For AlN (wurtzite), the biaxial strain in the (0001) plane is sought at which the density equals 3.24 g/cm³ within 0.01 g/cm³. All runs use r2SCAN+rVV10 in VASP 6.6.1. Calculations are available only at the following settings: -2, -1, 0, +1 and +2 %.

Starting at -2 % yields 3.39 g/cm³. It is known that stretching a crystal usually lowers its density. With the current value too high, the next run uses -1 % and yields 3.34 g/cm³. Drawing a straight line through the two latest results puts the target near +1.0 %. At +1 %, the nearest setting, the result is 3.24 g/cm³. The search is complete after three runs, since the result lies within the tolerance.